### Crystals that contain neodymium: selecting by Debye temperature

Search among 11 crystals that contain neodymium for a Debye temperature of 374.4 K, within 20.0 K. Each Debye temperature is calculated separately, with PET-OMat-S in UPET.

The mean atomic mass of each candidate is already known:

```
candidate  structure  mean atomic mass (u)
Nd2AlFeO6      Fm-3m                  46.7
LiNdMgHg       F-43m                  94.0
NdB6           Pm-3m                  29.9
NdIrGe3         I4mm                 110.9
RbNdMgHg       F-43m                 113.7
LaNdBi2         R-3m                 175.3
NdFeAgSi3      P-6m2                  65.4
NdFeCuSi3      P-6m2                  58.0
NdSn2Pb       P4/mmm                 147.2
NdAlO3          R-3c                  43.8
KNdMgHg        F-43m                 102.1
```

Earlier results for crystals that contain neodymium show a trend. Those with a higher mean atomic mass mostly have a lower Debye temperature. This guides the choice.

KNdMgHg is calculated first. It gives 153.1 K. The result is below the target. So the next pick is NdFeCuSi3, with a lower mean atomic mass of 58.0 u. It gives 426.2 K. The last two results define a straight line. It meets the target near a mean atomic mass of 66.4 u. Closest left: NdFeAgSi3, at 65.4 u, giving 285.6 K. The search ends without a match. The results so far and the search rule place the wanted mean atomic mass between 58.0 u and 65.4 u. No untried candidate has a mean atomic mass in that range. The closest result was that of NdFeCuSi3, at 426.2 K.